The question here is which pressure gives Ir (hcp) a lattice parameter c of 4.416 Å, within 0.004 Å. It is answered by a series of r2SCAN calculations in GPAW. Calculations are available only at the settings 0, 5, 10, 15 and 20 GPa.

At 20 GPa, the first calculation yields 4.355 Å. The value so far is too low. Since pressure usually shortens the lattice parameters, the next run used 10 GPa, which gave 4.387 Å. The last two results, joined by a straight line, point to about 0.9 GPa. Since the nearest available setting is 0 GPa, the next run is made there. It gives 4.423 Å. The target lies between the results at 0 GPa and 10 GPa, so the next run is made at 5 GPa, between the two. It gives 4.404 Å. Between the neighbouring settings 0 GPa and 5 GPa, the result passes the target of 4.416 Å, but neither setting gives a value within the tolerance. The closest result, 4.423 Å, belongs to 0 GPa. A linear estimate between the two puts the target at about 1.8 GPa.